The aim is to find the pressure at which the band gap of ScInW2O8 (P-3m1) reaches 3.150 eV, within 0.060 eV. This is determined by calculations with r2SCAN in the unnamed code. Runs can be performed at 0, 2, 4, 6 and 8 GPa, and at no other setting.

Starting at 0 GPa, the calculation returns 3.571 eV.

The first run used the extreme setting at one end of the available range, and its value was already too high. Only settings on one side of it could therefore bring the value down, and the next run used 2 GPa, which gave 3.123 eV.

This is within the tolerance, and the search was stopped after two runs.